This memo describes a search for the biaxial strain in the (001) plane at which Zr2NiPtSi4 (Cmc2_1) has a volume per atom of 16.047 Å³, with a tolerance of 0.020 Å³. The calculations use PET-MAD-S 1.6 in UPET. Calculations are available only at the following settings: 0, +0.75, +1.5 and +2.25 %.

The search begins at +2.25 %, which gives 16.182 Å³. At this stage the result is too high. It is known that stretching a crystal usually gives it more volume. The search therefore moves to +0.75 %, where the value is 15.922 Å³. The linear estimate based on the last two runs is approximately +1.47 %. The closest setting that can be used is +1.5 %, and it yields 16.052 Å³. This is within the tolerance of the target, and the search ends.